**Step by step: reaching a chosen density in Cu5Pt (Cmmm) by changing the strain along [001] under uniaxial stress**

Our question is simple to state: what strain along [001] under uniaxial stress brings the density of Cu5Pt (Cmmm) to 11.78 g/cm³, to within 0.01 g/cm³? Calculations with PET-OMAD-S in UPET will tell us. Runs are available at -2, -1, 0, +1 and +2 % and at no other settings.

Our starting point is 0 %, which gives 11.83 g/cm³. The value so far is too high. We know that stretching a crystal usually lowers its density, so the next setting to try is +1 %. It gives 11.80 g/cm³.

Drawing a straight line through the last two results, we expect the target near +1.7 %. We run at +2 %, the closest setting we can use, and get 11.78 g/cm³. This is within the tolerance of the target, so the search ends here after three runs.

The table below lists every run described above, in the order in which it was made.

| strain (%) | density (g/cm³) |
|---|---|
| 0 | 11.83 |
| 1 | 11.80 |
| 2 | 11.78 |